### Selecting a crystal with a target formation energy from crystals that contain calcium

We searched 10 crystals that contain calcium for a crystal whose formation energy equals -1.43 eV/atom to within 0.10 eV/atom, calculating one candidate at a time with PBEsol in VASP. Previously calculated values of the volume per atom for the candidates are summarised below.

| candidate | structure | volume per atom (Å³) |
|---|---|---|
| Ba2CaFeO4 | Pmmm | 16.774 |
| CaHfAl5Sb5 | Cm | 22.743 |
| SrCaSn2Se6 | P4/mmm | 28.599 |
| Ca2Zn2S3O | Pmm2 | 17.581 |
| Ca2FeTeO6 | Fm-3m | 12.289 |
| SrCa2N2 | P-3m1 | 18.157 |
| CaSc2ZrO6 | R32 | 12.160 |
| BaCaTiNbO6 | Pmmm | 12.577 |
| Ca3HfTi2O9 | P-3m1 | 12.115 |
| CaInTlN2 | Cm | 16.119 |

Candidates were selected using the trend found earlier for crystals that contain calcium: a larger volume per atom mostly came with a higher formation energy.

The first candidate was Ba2CaFeO4, for which the formation energy came out as -2.19 eV/atom.

Since the value fell short of the target, the next candidate had a larger volume per atom. This was SrCa2N2 (18.157 Å³), which gave -0.77 eV/atom.

According to a linear estimate, the target corresponded to a volume per atom of about 17.514 Å³. The next candidate was Ca2Zn2S3O (17.581 Å³), which gave -1.44 eV/atom.

This matched the target of -1.43 eV/atom within the tolerance, so this crystal was the one being looked for.